A search among sheets that contain tellurium for a chosen effective electron mass

Calculations in the unnamed code with r2SCAN+D3(BJ) give the effective electron mass of one candidate at a time. The search covers 10 sheets that contain tellurium. The target is 0.193 mₑ, within 0.020 mₑ.

From earlier calculations, we already have the minimum direct gap for each candidate:

```
candidate            form  minimum direct gap (eV)
GaTeCl           3 layers                     2.75
Ga2TeSe      single layer                     1.74
ThTe3            2 layers                     0.95
Ga3In3TeSe5  single layer                     2.17
InTe             3 layers                     1.25
Mo3TeSeS4        2 layers                     1.17
CdMoTeO6     single layer                     3.71
Bi2Te3           2 layers                     0.89
SiBiTe3      single layer                     2.02
Sb6Te4Se4S   single layer                     1.10
```

We can use a trend here. Earlier results for sheets that contain tellurium show that the effective electron mass is mostly larger where the minimum direct gap is larger. This points to the next candidate. Candidate one is GaTeCl. Its calculated effective electron mass is 0.314 mₑ. Too high. We move to a smaller minimum direct gap and pick Ga3In3TeSe5 (2.17 eV). The result is 0.205 mₑ. It meets the tolerance. This crystal is the answer, found after two runs.